## Choice of thickness of a film with (110) faces for a target ionisation energy of GaAs (zinc blende)

The aim is to find the thickness of a film with (110) faces at which the ionisation energy of GaAs (zinc blende) reaches 5.014 eV, within 0.008 eV. Calculations with PBEsol in GPAW 26.7.0 are used. Structural relaxation preceded these calculations and was done with r2SCAN. Runs can be made at 6.1, 10.2, 14.3 and 18.4 Å and at no other settings.

The run at 14.3 Å comes first and gives 4.864 eV.

This lies below the target. To find the direction, a second run is made at 18.4 Å, which gives 4.850 eV.

The direction was wrong. A run on the other side, at 10.2 Å, gives 4.896 eV.

The direction was right, the step too short. A run further on, at 6.1 Å, gives 5.017 eV.

The result meets the target of 5.014 eV within tolerance, so the search stops here, after four runs.